NaCoO2 (R-3m): finding the share of Co replaced by In that gives a chosen band gap

We seek the share of Co replaced by In at which the band gap of NaCoO2 (R-3m) comes to 0.819 eV, within 0.020 eV. Each run is a calculation with PBEsol in VASP. Runs are possible at 0, 33.3, 66.7 and 100 % and at no other setting.

The search starts at 33.3 %, where the value is 0.873 eV. With the value above the target, a probe at 0 % follows. It returns 0.824 eV. This lies within the tolerance. The search ends here.